At which biaxial strain in the (10-10) plane does the volume per atom of Zr5CN4 (R-3m) reach 12.120 Å³, within 0.020 Å³? Calculations with PBEsol in VASP are used to find out. No setting other than -0.8, 0, +0.8 and +1.6 % is available for a run.

At 0 %, the starting point, the result is 12.009 Å³. It is established that stretching a crystal usually gives it more volume. With the value so far too low, the search continues at +0.8 %. The result is 12.129 Å³. This meets the tolerance. The search is complete. For exactly 12.120 Å³, interpolation between the runs suggests a setting of about +0.740 %.